**Minimum direct gap of Sc4In3N7 (C2/m) and the strain along [010] under uniaxial stress required for a given value**

At what strain along [010] under uniaxial stress does the minimum direct gap of Sc4In3N7 (C2/m) reach 1.778 eV, within 0.005 eV? Calculations with PBE in the unnamed plane-wave code are used to answer this. Calculations are available at the following settings only: -2, -1, 0, +1 and +2 %.

The first calculation, at 0 %, yields 1.714 eV. The result lies below the target. To learn which way to go, a second calculation is made at +2 %, giving 1.670 eV. The straight line through the two most recent results meets the target at about -2.9 %. The nearest possible setting is -2 %, and it gives 1.777 eV. This falls within the tolerance of the target, so the search ends.